A minimum direct gap of 1.59 eV, within 0.04 eV, is the target for a search among 10 crystals of space group Cm that contain nitrogen. Each candidate is calculated in turn with r2SCAN in the unnamed plane-wave code.

The table below lists the known mean atomic mass of each candidate.

```
candidate   mean atomic mass (u)
Y2ScAlN4                    38.2
B6AsN5                      17.5
Ga3AlN4                     36.5
Al2B3P2N3                   19.0
ScAlIn2N4                   44.7
YGa2InN4                    49.9
SiGe3Sn2N8                  42.5
AlGaInN3                    42.3
Al3Ga2InN6                  34.9
Ga3InN4                     47.5
```

Earlier results for crystals of space group Cm that contain nitrogen show that those with a higher mean atomic mass mostly have a smaller minimum direct gap. For crystals of space group Cm that contain nitrogen, this is used to guide the choice.

A value of 1.44 eV is calculated for the first candidate, YGa2InN4. As the last value lies below the target, Ga3InN4, with a lower mean atomic mass of 47.5 u, follows. It yields 1.39 eV. For Ga3InN4, the result departs from the target, against the expected tendency. This shows that more than the mean atomic mass is involved. The search proceeds. A lower mean atomic mass is sought because the last value is too low. The candidate SiGe3Sn2N8 (42.5 u) is taken and gives 1.61 eV. This crystal is therefore the one sought, and the search ends after three runs.